### Biaxial strain in the (0001) plane needed for a given band gap in Zn3Cd3Se2S4 (P3m1)

This search looks for the biaxial strain in the (0001) plane at which the band gap of Zn3Cd3Se2S4 (P3m1) comes to 1.36 eV, to within 0.01 eV. HSE06@PBE calculations, run in GPAW. All structures were relaxed with PBE before these calculations. The grid of settings is fixed at -3, -2, -1 and 0 %, so every run has to use one of these.

The starting run, at 0 %, yields 1.52 eV. Too high on the first run, which already used an extreme setting. The search can only continue on the opposite side. −1 % gives 1.49 eV.

Still short of the target. Further on, at −3 %: 1.36 eV. This result is close enough to 1.36 eV, and the search ends.